Using PBE+D3(BJ) in the unnamed code, we search for the biaxial strain in the (0001) plane that gives WMoTe2Se2 (P-6m2) a mean nearest-neighbour distance of 2.6274 Å, within 0.0009 Å. At settings other than -2.25, -1.5, -0.75 and 0 %, no runs could be done.

The search begins at 0 %, and the result there is 2.6291 Å.
Up to this point the value was too high. It is known that stretching a crystal usually moves its atoms apart, so the search moved to -1.5 % and obtained 2.6205 Å.
The target lies between the results at -1.5 % and 0 %, so the next run is at -0.75 %, between them. It gives 2.6247 Å.
The target of 2.6274 Å lies between the results for -0.75 % and 0 %, which are neighbours among the available settings. Neither result is within the tolerance, so the search found no matching setting. The nearest is 0 % at 2.6291 Å, and linear interpolation puts the target at about -0.29 %.